Here's the question. At what thickness of a film with (110) faces does the surface energy of NbNiSi (half-Heusler) reach 2.23 J/m², within 0.01 J/m²? We answer it with LDA calculations in VASP. Runs are possible at 3.9, 5.9, 7.9 and 9.8 Å. That's the full list.

At 3.9 Å, the result is 2.35 J/m². That's our starting point.

The first run used the extreme setting. Its value came out too high. That leaves one direction. We try 5.9 Å and get 2.23 J/m². This one is within the tolerance. So we are finished. It took two runs.